## Choosing among crystals that contain sulfur to match a set effective electron mass

This page records a search among 10 crystals that contain sulfur for an effective electron mass of 0.467 mₑ, with a tolerance of 0.010 mₑ. Each candidate is calculated in turn with r2SCAN+D4 in the unnamed code.

Earlier calculations provide the band gap for every candidate, shown here.

```
candidate          band gap (eV)
AlAuS2 (P6_3/mmc)           1.93
MgZnCd2S4 (Pm)              2.25
Ag3SI (R3)                  0.98
Al2TeS2 (I4_1md)            3.11
Mg5SeS4 (R3m)               3.46
Be4SO3 (P-43m)              3.35
CuInS2 (P6_3/mmc)           1.28
GaInS2 (P6_3mc)             1.51
In2SeS (P-3m1)              1.06
AlAgSiS4 (I-4)              3.35
```

Previous results for crystals that contain sulfur point to a trend: a larger band gap mostly comes with a larger effective electron mass. The search follows this trend. We start with Ag3SI, which gives 0.197 mₑ. This is below the target, so we move to a crystal with a larger band gap, namely Be4SO3 (3.35 eV), which gives 0.460 mₑ. The result meets the target of 0.467 mₑ, so this is the crystal we wanted.